To find the biaxial strain in the (001) plane that brings the mean nearest-neighbour distance of ThPd2Si2 (I4/mmm) to 2.5740 Å (tolerance 0.0008 Å), we ran a series of PBEsol calculations in the unnamed plane-wave code. Only the settings 0, +0.8, +1.6 and +2.4 % are accessible in the present set of runs.

At 0 %, the initial calculation yields 2.5686 Å.
At this stage the result was too low. It is known that stretching a crystal usually moves its atoms apart, so +0.8 % was chosen next, giving 2.5742 Å.
No further settings were tried, as this value falls within the tolerance. The search thus required two runs.